Question: which pressure gives MgZn (CsCl type) a density of 4.64 g/cm³, to within 0.02 g/cm³? Runs with VASP 6.6.1 at the PBEsol level settle it. The possible settings are 0, 2.5, 5 and 7.5 GPa, and no others.

At 0 GPa, the starting value is 4.32 g/cm³.

Because pressure raises the density, a result that is too low points to 2.5 GPa. That run gives 4.50 g/cm³.

A linear estimate from the last two runs puts the target at about 4.4 GPa, so we run the closest setting, 5 GPa, and get 4.65 g/cm³.

That matches 4.64 g/cm³ within tolerance, so the search stops here, after three runs.